Search over biaxial strain in the (001) plane for MnFe2Ni3 (P4/mmm). Goal: maximum atomic spin moment = 2.46 μB within 0.01 μB. Runs: PBEsol, VASP. Runs are available only at -1, -0.5, 0, +0.5 and +1 %.

Initial setting 0 %, result 2.48 μB. High by more than the tolerance. Second point at -1 %: 2.44 μB. A line through the last two results gives about -0.50 %. Nearest setting is -0.5 %, result 2.46 μB. That meets the tolerance. No further runs needed.